Aim: among 12 crystals of space group Cm, find one with a minimum direct gap of 0.8 eV, within 0.1 eV. Candidates are calculated one by one with r2SCAN in VASP 6.6.1.

Mean nearest-neighbour distance of each candidate, from earlier calculations:

\begin{tabular}{lr}
\hline
candidate & mean nearest-neighbour distance (Å) \\
\hline
Ag2HgSiTe3Se & 2.5287 \\
Cd5HgTe6 & 2.8395 \\
Al2SiGeO7 & 1.6986 \\
ScGa3O6 & 1.9224 \\
ScAl2B5P8 & 2.0759 \\
HfSnS3O & 2.2364 \\
Si7Sn & 2.3810 \\
AlGa3As3P & 2.4085 \\
MgGe2SnN4 & 1.9088 \\
AlGa2InP4 & 2.3830 \\
ZnCd3Te2Se2 & 2.6150 \\
Li2AsPS6 & 2.1620 \\
\hline
\end{tabular}

Among crystals of space group Cm, those with a larger mean nearest-neighbour distance have mostly had a smaller minimum direct gap in earlier results. The choice follows this trend.

The first candidate, Si7Sn, gives 0.6 eV. A smaller mean nearest-neighbour distance should raise the result. Candidate HfSnS3O (2.2364 Å) gives 0.8 eV. This crystal meets the target within tolerance, found after two runs. End of search.